Here we search 11 crystals of space group P3m1 for a band gap of 0.57 eV within 0.07 eV. We run LDA calculations in Elk 10.4.9, one candidate after the other. The crystal structures were relaxed beforehand with a different method, PBE.

The table below lists the mean atomic mass of each candidate, which is already known.

```
candidate,mean atomic mass (u)
LaScO3,46.37
B2SbAs,54.58
Cd2SeS,83.96
MgCdS2,50.21
MgCdSe2,73.66
Hg2SeS,128.05
NiRhBiAs,111.38
RuWN2,78.23
Ti3Pt3SiGe2,100.24
MgCdTe2,97.98
MgCdO2,42.18
```

Earlier results for crystals of space group P3m1 show that those with a higher mean atomic mass mostly have a smaller band gap. We use this to guide the choice.

1. We begin with MgCdS2, which gives 1.65 eV.
2. The result is above the target, so the next candidate should have a higher mean atomic mass. We take Cd2SeS, whose mean atomic mass is 83.96 u, and get 0.40 eV.
3. Drawing a straight line through the two latest results, we expect the target at a mean atomic mass of about 79.37 u. We take RuWN2, at 78.23 u, and obtain 0.00 eV.
4. With RuWN2, the result moved away from the target although the mean atomic mass pointed the other way. We take this into account and go on. Since we are below the target, we move to a lower mean atomic mass. The candidate is B2SbAs (54.58 u), and it gives 0.58 eV.

This result agrees with 0.57 eV within the tolerance, and the search ends with this crystal after four runs.